For CsK3Cl4 (R-3m), the mean nearest-neighbour distance is to reach 3.179 Å, within 0.001 Å. The strain along [11-20] under uniaxial stress needed for this is found with SevenNet-l3i5+D3(BJ) calculations in SevenNet. Values can be obtained at -2.4, -1.6, -0.8 and 0 %, but not in between.

The first setting is 0 %. It gives 3.184 Å.

The result so far is too high. Since stretching a crystal usually moves its atoms apart, the next setting is -0.8 %. It gives 3.179 Å.

This lies close enough to the target of 3.179 Å. The search stops after two runs.